**Which of the films that contain antimony has the wanted electron affinity**

The task is to find which of 9 films that contain antimony has an electron affinity of 3.813 eV, within 0.030 eV. We calculate the electron affinity for one candidate at a time with AM05 in SIESTA. The crystal structures had been relaxed with PBE before these calculations.

The table below lists the band gap of each candidate, taken from earlier calculations.

| candidate | crystal structure | film | band gap (eV) |
|---|---|---|---|
| Ga2InSbAs2(11-20) | P3m1 | 10.7 Å | 0.755 |
| Al4SbAs2P(11-20) | R3m | 10.2 Å | 0.473 |
| AlGaSbAs(11-20) | R3m | 8.5 Å | 0.961 |
| Ga3B2SbAs4(11-20) | R3m | 7.7 Å | 0.919 |
| Ga3SbAs2(11-20) | P3m1 | 6.3 Å | 0.337 |
| GaInSb2(11-20) | R3m | 9.1 Å | 0.724 |
| Al2Ga3Sb5(11-20) | R3m | 8.8 Å | 0.785 |
| Al2InSb3(11-20) | P3m1 | 6.7 Å | 0.185 |
| Ga5SbAs4(11-20) | R3m | 4.1 Å | 1.506 |

Among films that contain antimony, a larger band gap mostly goes with a smaller electron affinity, according to earlier results. That helps us decide which candidate to try.

For Ga5SbAs4(11-20), the first crystal we try, the result is 3.526 eV. We are below the target. The next crystal, AlGaSbAs(11-20), has a smaller band gap (0.961 eV) and gives 3.806 eV. With this result, the crystal we were after has been found.